This search concerns 10 crystals that contain silicon, of which one with a volume per atom within 0.800 Å³ of 10.119 Å³ is to be found. Each candidate is evaluated separately in MACE with MACE-MPA-0+D3(BJ). The candidates and their previously known mean atomic masses are as follows.

| candidate | structure | mean atomic mass (u) |
|---|---|---|
| MgSiSb2 | Pna2_1 | 73.98 |
| ZrHfSiPbO8 | I-4m2 | 52.75 |
| Hf2SiGeO8 | R3m | 48.81 |
| SiPbBr6 | C2 | 89.34 |
| ZrSiGe2O8 | Cmmm | 32.71 |
| SiSn | Imm2 | 73.40 |
| MgSiN2 | R3m | 20.10 |
| LiGaSi | half-Heusler | 34.92 |
| Sr2SiGeN4 | I-4 | 41.50 |
| Mg4SiGe | P4/mmm | 32.99 |

Among crystals that contain silicon, a higher mean atomic mass has mostly been found together with a larger volume per atom in earlier results, and the search is guided accordingly. Starting with SiSn, a value of 26.502 Å³ was obtained. To bring the value down, the search moved to a lower mean atomic mass: ZrSiGe2O8, with 32.71 u, gave 9.921 Å³. The target of 10.119 Å³ is thereby met within the tolerance, and this crystal is identified as the one sought.